## Share of C replaced by B needed to reach a target lattice parameter a for NbV2C3 (P-3m1)

Using MACE 0.3.16 with MACE-MPA-0, we look for the share of C replaced by B at which the lattice parameter a of NbV2C3 (P-3m1) comes to 3.09 Å, to within 0.01 Å. Sampling is restricted to 0, 33.3, 66.7 and 100 %, with nothing in between.

At 0 %, the first run gives 3.04 Å.

A first run at the outermost setting fell short, giving a value that was too low. Settings on the opposite side are all that remain. At 33.3 %, the result is 3.06 Å.

Moving further in the same direction, a run at 66.7 % yields 3.09 Å.

The target of 3.09 Å is met within the tolerance, and the search is complete after three runs.